Goal: a maximum atomic spin moment of 0.950 μB, within 0.100 μB, among 10 films with (10-10) faces. Method PBE, program GPAW, one crystal per run. From earlier calculations, density of states near the Fermi level is already available for each candidate:

```json
[
  {"candidate": "MnSb(10-10)", "crystal structure": "NiAs type", "film": "3.5 Å", "DOS within 0.2 eV of the Fermi level (states/eV per atom)": 0.448},
  {"candidate": "NiPt(10-10)", "crystal structure": "R-3m", "film": "6.3 Å", "DOS within 0.2 eV of the Fermi level (states/eV per atom)": 1.657},
  {"candidate": "CoRu3(10-10)", "crystal structure": "–", "film": "9 Å, Co at the surface", "DOS within 0.2 eV of the Fermi level (states/eV per atom)": 1.288},
  {"candidate": "Mn3Zn3Te4S2(10-10)", "crystal structure": "–", "film": "11 Å, S at the surface", "DOS within 0.2 eV of the Fermi level (states/eV per atom)": 0.450},
  {"candidate": "TiAgGe(10-10)", "crystal structure": "P-62m", "film": "11.7 Å", "DOS within 0.2 eV of the Fermi level (states/eV per atom)": 0.806},
  {"candidate": "Ta3V2N5(10-10)", "crystal structure": "–", "film": "8 Å, V at the surface", "DOS within 0.2 eV of the Fermi level (states/eV per atom)": 0.443},
  {"candidate": "CrSb(10-10)", "crystal structure": "NiAs type", "film": "13.9 Å", "DOS within 0.2 eV of the Fermi level (states/eV per atom)": 0.509},
  {"candidate": "TiCrSe2(10-10)", "crystal structure": "P-3m1", "film": "9.5 Å", "DOS within 0.2 eV of the Fermi level (states/eV per atom)": 0.584},
  {"candidate": "FeGe(10-10)", "crystal structure": "P6/mmm", "film": "14.3 Å", "DOS within 0.2 eV of the Fermi level (states/eV per atom)": 0.676},
  {"candidate": "FeTe(10-10)", "crystal structure": "NiAs type", "film": "7.1 Å", "DOS within 0.2 eV of the Fermi level (states/eV per atom)": 1.287}
]
```

Previous results for films with (10-10) faces: higher density of states near the Fermi level, mostly smaller maximum atomic spin moment. Used to order the candidates.

Run 1, Ta3V2N5(10-10): maximum atomic spin moment 1.216 μB.

Above target, so higher density of states near the Fermi level next: TiCrSe2(10-10), density of states near the Fermi level 0.584 states/eV per atom, gives 3.362 μB.

Against the heuristic: TiCrSe2(10-10) is further from the target. Density of states near the Fermi level is not all that counts. Continuing. We need a lower value, so we move to a higher density of states near the Fermi level. NiPt(10-10) has 1.657 states/eV per atom and gives 0.907 μB.

This crystal fits. No further candidates checked.